At which biaxial strain in the (0001) plane does the band gap of SiGe5N8 (R-3m) reach 2.104 eV, within 0.006 eV? Calculations with PBEsol in Quantum ESPRESSO answer this. Calculations are available only at the following settings: 0, +1, +2 and +3 %.

Our starting point is 0 %, which gives 2.120 eV. Since the first run already sat at one end of the range of settings and its value was too high, the remaining candidates all lie on one side of it. Of these, +2 % comes next, and it gives 1.859 eV. Since the target falls between the values at 0 % and +2 %, we try +1 %, which lies between them, and obtain 2.105 eV. That is close enough to 2.104 eV, and the search stops after three runs.